For 16 crystals of space group P-4m2 that contain sulfur, the aim is to find one with a formation energy of -0.7280 eV/atom (tolerance 0.0500 eV/atom). The formation energy was obtained one candidate at a time, using PBEsol in Quantum ESPRESSO 7.5. Values of volume per atom known from earlier calculations are listed below for each candidate:

```
candidate  volume per atom (Å³)
Be2SeS                     15.5
ZnPbS2                     25.8
Cd2TeS                     29.3
ZrTiS4                     18.8
CdHgS2                     25.1
HgPbS2                     29.8
HfSnS4                     20.9
Hg6Te5S                    33.1
HfVS4                      17.9
InAgS2                     23.8
Y2Co2S3O3                  14.5
Zr3HfS8                    19.9
Zn4Se3S                    21.5
ZrHf3S8                    19.9
Al2CS                      15.2
Y2Ni2S3O3                  14.5
```

Previous results on crystals of space group P-4m2 that contain sulfur were used as a guide. For these, a larger volume per atom has mostly been accompanied by a higher formation energy.

The first candidate is ZrHf3S8, for which a formation energy of -1.4087 eV/atom is obtained. The value is too low. A candidate with a larger volume per atom, Cd2TeS at 29.3 Å³, was calculated next and yields -0.4596 eV/atom. A linear estimate from the last two results places the target near a volume per atom of 26.6 Å³. The closest remaining candidate is ZnPbS2, at 25.8 Å³, which gives -0.4682 eV/atom. Too high a value is obtained, so the search moves to a smaller volume per atom. Zn4Se3S, at 21.5 Å³, gives -0.6972 eV/atom. This crystal is thus the one that was sought, found after four runs.